### Search among crystals that contain tantalum for a target Young's modulus

Among 14 crystals that contain tantalum, one with a Young's modulus of 559.5 GPa is sought. The tolerance is 20.0 GPa. Candidates are calculated one after another with PBE in VASP. Previous calculations provide the volume per atom of all candidates. The table below lists them.

| candidate | structure | volume per atom (Å³) |
|---|---|---|
| TaNbTe8 | P422 | 30.5 |
| Ta4GeC3 | P-43m | 16.4 |
| TaCoRu2 | P4/mmm | 13.9 |
| TaAs | P-62m | 20.3 |
| Sr2Ta2O7 | Fd-3m | 14.1 |
| TaP | WC type | 15.9 |
| ZrTa2N3 | P-62m | 11.9 |
| TaInS2 | P-6m2 | 21.5 |
| TiTaSi2 | Cmmm | 15.3 |
| Ta2Nb3N5 | P-6m2 | 10.9 |
| TaN | wurtzite | 13.2 |
| KTa2AgO6 | P4/mmm | 12.9 |
| Ti2TaB6 | R-3m | 8.8 |
| TaHgO3 | cubic perovskite | 13.2 |

Within crystals that contain tantalum, the Young's modulus is mostly lower where the volume per atom is larger. This rule from earlier results directs the search. The first candidate is KTa2AgO6. Its Young's modulus comes out as 246.1 GPa. The value is below the target. The next candidate should have a smaller volume per atom. Ti2TaB6 has 8.8 Å³, and it gives 568.6 GPa. The result matches the target of 559.5 GPa within the tolerance. The search ends with this crystal.